Which of 11 crystals of three elements reaches a band gap of 4.226 eV, within 0.200 eV? To answer this, I computed the band gap of one candidate at a time with PBEsol0 in VASP. Before these calculations, I had relaxed all structures with PBE. For all candidates the mean atomic mass is available beforehand. I list it in the following table.

| candidate | structure | mean atomic mass (u) |
|---|---|---|
| SiGeO4 | P2_1/c | 27.5 |
| Al7BN8 | Pm | 19.5 |
| GeSn3O8 | I-42m | 46.4 |
| YScN2 | P4/mmm | 40.5 |
| ZrSiO4 | P2 | 30.6 |
| In2CdTe4 | I-4 | 121.8 |
| SnPbO3 | cubic perovskite | 74.8 |
| GaInAs2 | P-4m2 | 83.6 |
| Ta3VO10 | Amm2 | 53.8 |
| SrTiO3 | R3m | 36.7 |
| MgSnO3 | cubic perovskite | 38.2 |

Among crystals of three elements, a higher mean atomic mass has in earlier calculations mostly gone together with a smaller band gap, and I relied on this to choose the next candidate.

1. The search opened with MgSnO3, which yielded 2.996 eV.
2. This is too low, so I turned to a crystal with a lower mean atomic mass: Al7BN8, whose mean atomic mass is 19.5 u. It gave 5.900 eV.
3. A straight line through the last two results puts the target at a mean atomic mass of about 30.3 u. Of the remaining candidates, ZrSiO4 comes closest, at 30.6 u, and it gave 7.208 eV.
4. The calculation for ZrSiO4 departs from the rule of thumb, moving away from the target. Other factors besides the mean atomic mass evidently play a role. I proceeded with the search. Since the result is above the target, the next candidate was SrTiO3, with a higher mean atomic mass of 36.7 u. This gave 4.296 eV.

This agrees with 4.226 eV within the tolerance, so no further candidates needed to be examined.